**Picking out one of the crystals of space group P3m1 by its maximum zone-centre phonon frequency without LO shift**

Target: a maximum zone-centre phonon frequency without LO shift of 320.7 cm⁻¹, within 20.0 cm⁻¹, among 13 crystals of space group P3m1. Each candidate is calculated separately with PBEsol in SIESTA 5.4.2.

Earlier calculations give the mean nearest-neighbour distance of every candidate, listed below.

\begin{tabular}{lr}
\hline
candidate & mean nearest-neighbour distance (Å) \\
\hline
MgSnPbS3 & 2.7870 \\
MgHgO2 & 2.0335 \\
ScAgS2 & 2.4875 \\
GaInSb2 & 2.7134 \\
GaInAs2 & 2.5212 \\
HfSiC2 & 1.9789 \\
AlCuAg & 2.6086 \\
Ga2CS & 2.0735 \\
GaInP2 & 2.4226 \\
GaInAsP & 2.4897 \\
Cd3HgSe4 & 2.6479 \\
CaZn2SbAs & 2.6753 \\
GaInN2 & 2.0063 \\
\hline
\end{tabular}

Earlier results for crystals of space group P3m1 show that those with a larger mean nearest-neighbour distance mostly have a lower maximum zone-centre phonon frequency without LO shift. That guides which candidate to try.

The first run is for MgHgO2: 581.4 cm⁻¹. That's too high, so next is a crystal with a larger mean nearest-neighbour distance: GaInP2, at 2.4226 Å. It gives 352.5 cm⁻¹. A linear estimate from the two most recent results suggests a mean nearest-neighbour distance of approximately 2.4767 Å. The nearest remaining candidate is ScAgS2, with 2.4875 Å, which yields 364.1 cm⁻¹. Against the rule of thumb, ScAgS2 moved away from the target. Mean nearest-neighbour distance is a guide, not the whole story. Since the value is above the target, the search moves to a larger mean nearest-neighbour distance. GaInAs2, at 2.5212 Å, yields 248.1 cm⁻¹. Too low. Going to a smaller mean nearest-neighbour distance, I picked GaInAsP (2.4897 Å), which gives 319.1 cm⁻¹. That is the one. Finished after five runs.